**Finding the biaxial strain in the (0001) plane at which Si3Ge (R3m) reaches a wanted mean nearest-neighbour distance**

At which biaxial strain in the (0001) plane does the mean nearest-neighbour distance of Si3Ge (R3m) reach 2.354 Å, within 0.002 Å? We answer this with MACE-MPA-0 calculations in MACE. Runs can be performed at -2.4, -1.2, 0, +1.2 and +2.4 %, but not at any intermediate setting.

A first run at 0 % gives 2.377 Å. So far the value is too high. We know that stretching a crystal usually moves its atoms apart, so the search continues with −1.2 % and obtains 2.367 Å. By a linear estimate the target lies near −2.8 %. The nearest setting we can use is −2.4 %, which gives 2.354 Å. This matches the target of 2.354 Å within the tolerance, so the search ends.